At what strain along [001] under uniaxial stress does the volume per atom of TiSiO4 (Cmmm) reach 9.43 Å³, to within 0.01 Å³? This question is addressed here by calculations with PBE in Quantum ESPRESSO 7.5. The set of settings at which calculations were possible is limited to -1, 0, +1 and +2 %.

Calculated at 0 %, the value is 9.36 Å³. Given that the present result is too low, and given that stretching a crystal usually gives it more volume, the appropriate next setting is +1 %. It gives 9.40 Å³. Drawing a straight line through the two most recent results suggests about +1.7 %. The run is therefore made at +2 %, the nearest available setting, and yields 9.43 Å³. The result is therefore within the tolerance, and the search concludes.

The complete sequence of runs is given in the table that follows, beginning with the earliest.

| strain (%) | volume per atom (Å³) |
|---|---|
| 0 | 9.36 |
| 1 | 9.40 |
| 2 | 9.43 |